Finding the pressure that gives IrMoO4 (Cmmm) a target change in volume per atom

This work finds, by PET-OMat-S calculations with UPET, the pressure for which the change in volume per atom of IrMoO4 (Cmmm) equals −7.6 % to within 0.3 %. We considered exclusively the values 5, 10, 15 and 20 GPa.

Initially, at 5 GPa, the value is −2.2 %. Here the first setting, taken from one end of the range, gave too high a result. Consequently, the search moves to 15 GPa, which gives −5.9 %. From a straight line through the two latest results, the target lies near 19.6 GPa. We use 20 GPa, the closest setting, and obtain −7.5 %. Since this matches the target of −7.6 % within the tolerance, no further runs are needed.